Which of 13 crystals of space group Pm-3m that contain hydrogen has a Young's modulus of 178.23 GPa, within 6.00 GPa? Candidates are calculated one after another with PET-OMAD-S in UPET. The volume per atom of each candidate is known from earlier calculations and is listed below.

```
candidate  volume per atom (Å³)
K4H3Br                    28.11
Ti3NbH8                    7.16
Na4H3I                    22.37
K4HF3                     19.20
K4H3F                     20.87
Na4HCl3                   20.90
Li4HCl3                   15.03
CsK3H4                    24.75
Lu3TiH8                    9.19
LiNi3H4                    6.10
Li4H3I                    15.70
K4H3Cl                    25.86
K4HBr3                    33.43
```

Among crystals of space group Pm-3m that contain hydrogen, a larger volume per atom has mostly been found together with a lower Young's modulus in earlier calculations, and the search is guided accordingly. First, LiNi3H4 is calculated. Its Young's modulus is 245.09 GPa. Since the value is too high, Li4HCl3 is calculated next for its larger volume per atom of 15.03 Å³. The result is 58.56 GPa. A straight line through the last two points meets the target at a volume per atom of about 9.30 Å³. The nearest remaining crystal is Lu3TiH8 (9.19 Å³), which gives 175.96 GPa. This crystal is therefore the one that was sought, and the search ends.